### A search for a target volume per atom of HfSiO4 (P-6m2) by adjusting the biaxial strain in the (0001) plane

At which biaxial strain in the (0001) plane does the volume per atom of HfSiO4 (P-6m2) come to 22.307 Å³, within 0.040 Å³? This is answered with calculations using PET-OMAD-S in UPET. The choice is limited to -4.5, -3, -1.5 and 0 %, because runs were possible only at these settings.

A first run at 0 % results in 22.899 Å³.

Up to this point the value was too high. It is known that stretching a crystal usually gives it more volume, so the search moved to −3 % and obtained 22.326 Å³. The difference from the target is within the tolerance, and the search was complete after two runs.